The task is to find the strain along [0001] under uniaxial stress that gives TaSi3C4 (P3m1) a density of 5.461 g/cm³ within 0.005 g/cm³. Each run is a GFN1-xTB calculation in tblite 0.8.0. Calculations can only be done at -1.6, -0.8, 0, +0.8 and +1.6 %.

I started at -1.6 %, which gives 5.500 g/cm³. So far the value is too high. The next setting follows from the fact that stretching a crystal usually lowers its density, which points to 0 %. Its result is 5.451 g/cm³.

The target is bracketed by -1.6 % and 0 %. A run at -0.8 %, in between, gives 5.476 g/cm³. The search ends without a match. The results for -0.8 % and 0 %, which are adjacent settings, bracket 5.461 g/cm³, yet both miss the tolerance. Best is 0 % with 5.451 g/cm³, and interpolating linearly gives about -0.32 %.